We look for a crystal among 11 crystals of space group P4/mmm whose effective electron mass is 0.475 mₑ, to within 0.010 mₑ. Each candidate is calculated in turn with LDA, using the unnamed plane-wave code.

The table below gives the minimum direct gap of the candidates, as obtained in earlier calculations.

\begin{tabular}{lr}
\hline
candidate & minimum direct gap (eV) \\
\hline
ScAl2BiO6 & 2.76 \\
CaSn2PbO6 & 2.88 \\
LuAl2BiO6 & 2.93 \\
LuSc2BiO6 & 1.35 \\
Zr3HfO8 & 3.37 \\
Zr3SiO8 & 0.80 \\
LaLuAl2O6 & 3.63 \\
CsPbBr2Cl & 1.21 \\
SrCaZr2O6 & 3.54 \\
BaCaZr2O6 & 3.46 \\
SrCaSn2O6 & 2.83 \\
\hline
\end{tabular}

Since earlier results for crystals of space group P4/mmm show that a larger minimum direct gap mostly goes with a larger effective electron mass, the minimum direct gap serves as a guide in this search. For LaLuAl2O6, the first crystal calculated, the result is 0.488 mₑ. To bring the value down, we go to a smaller minimum direct gap. The candidate SrCaZr2O6, at 3.54 eV, gives 0.482 mₑ. This crystal therefore meets the requirement, which completes the search.